### Volume per atom of Hf6CN5 (C2/m) as a function of strain along [010] under uniaxial stress

We sought the strain along [010] under uniaxial stress at which the volume per atom of Hf6CN5 (C2/m) reaches 11.70 Å³ within 0.01 Å³, using MACE-MPA-0 calculations in MACE. Calculations are available only at the following settings: -2.4, -1.6, -0.8 and 0 %.

At 0 %, the calculation gives 11.74 Å³. It is known that stretching a crystal usually gives it more volume. As the value so far was too high, the search moved to −1.6 %, where the result was 11.66 Å³. From a linear estimate based on the last two runs, the target should be reached near −0.80 %. The run at −0.8 %, the nearest available setting, gives 11.70 Å³. This lies within the tolerance of the target value, and the search therefore stops here.